**Target band gap within crystals of space group R-3c**

This search covers 11 crystals of space group R-3c. It seeks a band gap of 6.7 eV (tolerance 0.2 eV) and calculates it with PBE0@PBE in GPAW 26.7.0 for one candidate at a time. Structures were relaxed beforehand with PBEsol.

Already available for all candidates is the mean atomic mass:

| candidate | mean atomic mass (u) |
|---|---|
| ZnCO3 | 25.1 |
| BaSnO3 | 60.8 |
| Al2O3 | 20.4 |
| AlF3 | 21.0 |
| LiTaO3 | 47.2 |
| Cs6Cl4O | 86.8 |
| Ga2S3 | 47.1 |
| Al2Se3 | 58.2 |
| LaAlO3 | 42.8 |
| Al2S3 | 30.0 |
| YAlO3 | 32.8 |

Earlier results for crystals of space group R-3c show that those with a higher mean atomic mass mostly have a smaller band gap. This guides the choice here.

The first candidate is Al2S3. Its band gap comes out at 4.1 eV.

That is too low, so a crystal with a lower mean atomic mass is next: Al2O3, at 20.4 u. It gives 8.7 eV.

Joining the last two results by a straight line points to a mean atomic mass of about 24.6 u. Among the rest, ZnCO3, at 25.1 u, is closest. Its result is 6.7 eV.

This is the crystal that was sought, and the search ends.